For Cs2AgAuCl6 (I4/mmm), the lattice parameter a is to reach 7.499 Å, within 0.010 Å. The share of Cl replaced by Br needed for this is found with r2SCAN calculations in VASP. The available runs are limited to 0, 33.3, 50, 83.3 and 100 %.

The first setting is 0 %. It gives 7.282 Å. Too low a result at the end of the range leaves only one direction open. The first run gave such a result. The next run therefore uses 33.3 %. It yields 7.461 Å. This is closer, but still short of the target. The next run goes on to 50 %. It gives 7.496 Å. This lies close enough to the target of 7.499 Å. The search stops after three runs.